I search for the thickness of a film with (001) faces at which the mean nearest-neighbour distance of HfNb2O6 (P4_2/mnm) comes to 2.0163 Å, accepting a deviation of 0.0030 Å. Each run is a SevenNet-0 calculation in SevenNet. For the calculations, I am limited to 4.5, 9, 13.4 and 17.9 Å.

A first run at 4.5 Å yields 1.9622 Å.

I began with the setting at the end of the range. The value there is too low, so the remaining candidates all lie on one side, and I continue with 13.4 Å, which gives 2.0152 Å.

This satisfies the tolerance, so no further run is needed.